A search among crystals that contain sulfur for a given density of states near the Fermi level

Which of 11 crystals that contain sulfur has a density of states near the Fermi level of 0.188 states/eV per atom, within 0.020 states/eV per atom? The density of states near the Fermi level is calculated with PBE+U in GPAW 26.7.0, one candidate at a time. The calculations used structures previously relaxed with PBEsol.

The table below gives the known mean atomic mass of each candidate.

```
candidate,structure,mean atomic mass (u)
Y2Ni2S3O3,P-4m2,43.94
CaFeSO,P6_3mc,36.00
La2VCoS6,P4/mmm,58.01
MnFeSO,R3m,39.71
Y2Co2S3O3,P-4m2,43.99
CoSbS3,P4mm,55.37
SrCuSO,Cmcm,49.81
VCuSeS,Pmm2,56.38
TaVS5,I4mm,56.03
CdFeSO,R3m,54.08
LiNiSO,R3m,28.42
```

The choice of candidates follows a trend seen in earlier results for crystals that contain sulfur, where a higher mean atomic mass mostly goes with a lower density of states near the Fermi level.

The search starts with MnFeSO, which gives 0.447 states/eV per atom.

This is above the target, so the next candidate has a higher mean atomic mass: CdFeSO, with a mean atomic mass of 54.08 u. It gives 0.081 states/eV per atom.

From a straight line through the last two results, the target corresponds to a mean atomic mass of about 49.88 u. The nearest candidate left is SrCuSO, with 49.81 u. It gives 0.178 states/eV per atom.

At 0.178 states/eV per atom, the result for SrCuSO meets the target. In total, three runs were made.